Calculations with PBE in GPAW are used to find out which pressure brings the mean nearest-neighbour distance of Si7Ge8Sn (P-4m2) to 2.39 Å, to within 0.01 Å. No settings other than 0, 2, 4 and 6 GPa can be used in the calculations.

The search starts at 2 GPa, where the result is 2.43 Å.

Because pressure usually brings the atoms closer together, and the value at this point is too high, it makes sense to move to 4 GPa. This run gave 2.41 Å.

A straight line through the last two runs reaches the target at about 6.0 GPa. The nearest setting available is 6 GPa, which gives 2.39 Å.

With this value inside the tolerance, the search is finished.